# Matching a set volume per atom among crystals of space group R3

Among 13 crystals of space group R3, one with a volume per atom of 14.51 Å³, within 0.40 Å³, is sought. Each candidate gets its own PET-OMat-S calculation in UPET.

The table gives the mean atomic mass of each candidate, known in advance.

| candidate | mean atomic mass (u) |
|---|---|
| Zr3Hf3C2N2 | 86.12 |
| Ga5InN6 | 45.62 |
| GaIn3S6 | 60.65 |
| Zn4Ni3Pt | 79.08 |
| VCd2BO6 | 38.26 |
| ScTi2BiO6 | 44.57 |
| Pt4Bi3Sb5 | 168.00 |
| MgZnSiGeO6 | 28.64 |
| Al4Pt3Rh | 99.51 |
| YSc3O6 | 31.98 |
| Fe8Si6GeSn | 50.41 |
| Cr2InBiO6 | 52.38 |
| LuFeBi2O6 | 74.48 |

The choice follows earlier results for crystals of space group R3: those with a higher mean atomic mass mostly have a larger volume per atom as well.

1. Zn4Ni3Pt is calculated first and gives 13.19 Å³.
2. That is below the target, so the next candidate should have a higher mean atomic mass: Zr3Hf3C2N2, whose mean atomic mass is 86.12 u. It gives 14.68 Å³.

Close enough to 14.51 Å³, so this crystal is the one looked for.